I search 10 crystals of space group C2 for a band gap of 2.15 eV, within 0.20 eV. Each candidate gets its own mBJ calculation in VASP. The geometries are those relaxed with r2SCAN, a separate step with another method. I start from the known mean atomic mass of the candidates, listed here.

```
candidate	mean atomic mass (u)
In2Ag2Te3Se	113.39
MgAlInTe2S2	69.35
Y3Ta2Al3O14	42.43
SiGeSn2O8	38.84
Cu2Ag4AsPSe8	81.01
Al2Ga4P5N	41.81
Cu5Ag3O4	58.78
MgZn2CdO4	41.43
SiGe7Sn2C10	44.70
CdGe2SnO7	44.40
```

I let earlier results for crystals of space group C2 guide the choice. In those, the band gap is mostly smaller where the mean atomic mass is higher.

I start with In2Ag2Te3Se, which gives 0.92 eV.

Too low, so I move to a lower mean atomic mass. Cu2Ag4AsPSe8 has 81.01 u and comes out at 0.45 eV.

The value for Cu2Ag4AsPSe8 moves away from the target, which shows that the mean atomic mass is not the whole story. Since the result lies below the target, I pick Cu5Ag3O4, whose mean atomic mass is lower at 58.78 u. It gives 0.76 eV.

Since the result lies below the target, I pick MgZn2CdO4, whose mean atomic mass is lower at 41.43 u. It gives 2.65 eV.

The linear estimate from the last two results points to a mean atomic mass of about 46.02 u. SiGe7Sn2C10 is nearest among those left, with 44.70 u, and comes out at 2.17 eV.

It falls within the tolerance, so this crystal is the one, found after five runs.